This protocol describes a search for the biaxial strain in the (001) plane at which the density of Cs2BrCl (P4/mmm) equals 4.137 g/cm³ within 0.010 g/cm³. All runs use PBE+D3(BJ) in VASP. In this protocol, the allowed settings are fixed to 0, +1.2, +2.4 and +3.6 %. Intermediate settings cannot be run.

We start at +2.4 % and obtain 4.053 g/cm³. Known from physics: stretching a crystal usually lowers its density. With the current value too low, the search moves to 0 % and obtains 4.209 g/cm³. A straight line through the two latest points gives about +1.1 %. We run the nearest available setting, +1.2 %, and get 4.131 g/cm³. The result is within the tolerance, which completes the search. In total we made three runs.